# Pressure required for a chosen lattice parameter a in ZrTiN2 (P4/mmm)

At what pressure does the lattice parameter a of ZrTiN2 (P4/mmm) reach 3.1447 Å, within 0.0020 Å? We answer this with PBE calculations in SIESTA. We can carry out calculations at 0, 2, 4 and 8 GPa, and at no other settings.

The run at 0 GPa comes out at 3.1539 Å. So far the result is too high, and pressure usually shortens the lattice parameters. That points to 4 GPa, which gives 3.1377 Å. Drawing a straight line through the last two results suggests about 2.3 GPa. The nearest setting we can use is 2 GPa, giving 3.1455 Å. That is within the tolerance of the target, so the search stops here.